The density of crystals of space group P-6m2 that contain hydrogen: a search for a given value

To find a crystal among 15 crystals of space group P-6m2 that contain hydrogen with a density of 2.544 g/cm³, within 0.200 g/cm³, the candidates were calculated one by one with PBE, using VASP.

Each candidate's mean atomic mass was available in advance and is shown in the table below.

| candidate | mean atomic mass (u) |
|---|---|
| Rh16H | 96.92 |
| Al2H5 | 8.43 |
| Al3H | 20.49 |
| AlHCl4 | 28.30 |
| NaCuH2 | 22.14 |
| K2HBr | 39.78 |
| CsH5 | 22.99 |
| MgH6 | 4.34 |
| Sn3H | 89.28 |
| Zr2H3 | 37.09 |
| Li3H2 | 4.57 |
| Mg8H | 21.72 |
| Tl2SnH4 | 75.93 |
| LiH5 | 2.00 |
| ZnH2 | 22.47 |

In selecting candidates, I relied on the trend found earlier for crystals of space group P-6m2 that contain hydrogen: those with a higher mean atomic mass mostly showed a higher density.

1. For the first candidate, NaCuH2, the calculation gave a density of 3.672 g/cm³.
2. This was too high, so a crystal with a lower mean atomic mass was tried next: Li3H2, with a mean atomic mass of 4.57 u. It gave 0.765 g/cm³.
3. The last two results, joined by a straight line, pointed to a mean atomic mass of about 15.32 u. The nearest remaining candidate, Al3H with 20.49 u, gave 2.541 g/cm³.

The search therefore ended with this crystal, which came within the tolerance of the target.